Picking, from crystals that contain arsenic, a crystal with a chosen band gap

We are given 14 crystals that contain arsenic and need one with a band gap of 1.06 eV, to within 0.07 eV. Candidates are calculated one by one using r2SCAN in GPAW 26.7.0. Before these calculations, all structures were relaxed with a different method, PBEsol.

For every candidate, the mean atomic mass is known in advance:

\begin{tabular}{lr}
\hline
candidate & mean atomic mass (u) \\
\hline
AlGaSbAs (R3m) & 73 \\
TaAs (WC type) & 128 \\
PtAsN (P2\_13) & 95 \\
TaCu3As2I2 (Cmm2) & 97 \\
Cu4BiAs3S4 (Pm) & 68 \\
Ga3SbAsP (Pm) & 73 \\
Al7Ga2As6P3 (Cm) & 48 \\
Al3SbAs2 (P3m1) & 59 \\
AlGaIn2B2As6 (Cm) & 66 \\
Na2MgZnAs2 (P-4m2) & 48 \\
K2TaAsO6 (Fm-3m) & 43 \\
Ga2AsP (P-4m2) & 61 \\
Al3SbAs4 (P-43m) & 63 \\
GaSb2AsP2 (P3m1) & 75 \\
\hline
\end{tabular}

For crystals that contain arsenic, a higher mean atomic mass mostly goes with a smaller band gap, as earlier results show. We use this to choose.

1. We begin with K2TaAsO6 and obtain 2.43 eV.
2. Too high, then. Next is PtAsN, whose mean atomic mass of 95 u is higher, and it yields 0.94 eV.
3. Too low, then. Next is GaSb2AsP2, whose mean atomic mass of 75 u is lower, and it yields 0.00 eV.
4. Contrary to expectation, GaSb2AsP2 takes us further from the target, a sign that mean atomic mass is not all that counts. We continue searching. To bring the value up, the next candidate has a lower mean atomic mass: Al7Ga2As6P3 (48 u). It returns 1.75 eV.
5. The last two results, joined by a straight line, point to a mean atomic mass of about 59 u. Nearest among those left is Al3SbAs2 (59 u), which yields 1.07 eV.

Here we have found the crystal in question, and no further run is needed.